Finding the biaxial strain in the (001) plane that gives Fe7Co (Im-3m) a target in-plane stress

This workflow looks for the biaxial strain in the (001) plane that brings the in-plane stress of Fe7Co (Im-3m) to -3.75 GPa, with a tolerance of 0.40 GPa. The calculations use EAM in LAMMPS. Only the settings -2, -1, +1 and +2 % can be computed.

A first run is made at +1 %. It gives 1.91 GPa.

The next setting follows from the fact that more stretching needs more tensile stress. Since the value so far is too high, the run is made at -2 %, and the result is -3.60 GPa.

This value matches -3.75 GPa within the tolerance, which ends the search.